The target is a density of 3.8 g/cm³, with a tolerance of 0.3 g/cm³, and the candidates are 11 crystals of three elements. Their density is calculated one by one with HISS+SOC in the unnamed plane-wave code.

Each candidate's mean atomic mass is known from the outset and is listed below.

```
candidate,structure,mean atomic mass (u)
ZrV2C,Cmcm,51.28
Zr3Te2Se,Cmcm,101.31
MgNb2O6,C2/m,34.01
Ca3CdF8,Pm-3m,32.05
MgSb2O6,C2/m,40.42
LiTaSe3,R3c,84.96
W4Si3Ge5,Imm2,98.56
ZrNiSi2,Pmn2_1,51.52
W3MoN4,P-6m2,87.94
GeSn3O8,Cmmm,46.40
CuBSe2,I-42d,58.07
```

Earlier results suggest a useful rule for crystals of three elements: where the mean atomic mass is higher, the density is mostly higher as well. The search followed this rule in choosing candidates. As a starting point, W3MoN4 is calculated, giving a density of 14.7 g/cm³. As this is above the target, the next candidate is Ca3CdF8, whose mean atomic mass of 32.05 u is lower. Its calculation yields 4.0 g/cm³. With this result the search is complete: this crystal is the one that was looked for, and it took two runs to find it.